The task: find, among 16 crystals that contain lanthanum, one with a formation energy of -1.0438 eV/atom, to within 0.1000 eV/atom. Each candidate is calculated separately with PBEsol in VASP 6.6.1. From earlier calculations, the volume per atom of each candidate is known:

| candidate | structure | volume per atom (Å³) |
|---|---|---|
| La2ScAlO6 | I4/m | 11.85 |
| LaScAu2O4 | C2/m | 16.20 |
| LaRhSb | P-62m | 22.30 |
| La2CoSnO6 | P4/mmm | 12.29 |
| LaRu3As2 | P6/mmm | 17.10 |
| LaIr3B2 | P6/mmm | 13.67 |
| La2TiFeO6 | R-3 | 11.99 |
| LaV2BiO8 | I-4m2 | 14.61 |
| La2Si3N4O3 | P-42_1m | 12.82 |
| BaLaNi2S6 | Fm-3m | 18.53 |
| La5Si3 | I4/mcm | 26.60 |
| La2Zn3NiPd3Ge3 | P3m1 | 17.52 |
| LaNbO4 | I4_1/a | 13.79 |
| LaGa2Co | Cmcm | 18.98 |
| LaCeCu4 | F-43m | 16.97 |
| La2MgPb | P6_3/mmc | 30.15 |

In crystals that contain lanthanum, volume per atom and formation energy mostly rise together: a larger volume per atom goes with a higher formation energy. Earlier results show this, and we use it here.

We calculate La2Si3N4O3 first. It gives -2.2175 eV/atom. Too low. We move to a larger volume per atom and pick BaLaNi2S6, whose volume per atom is 18.53 Å³. This gives -1.0161 eV/atom. So this is the crystal we were looking for.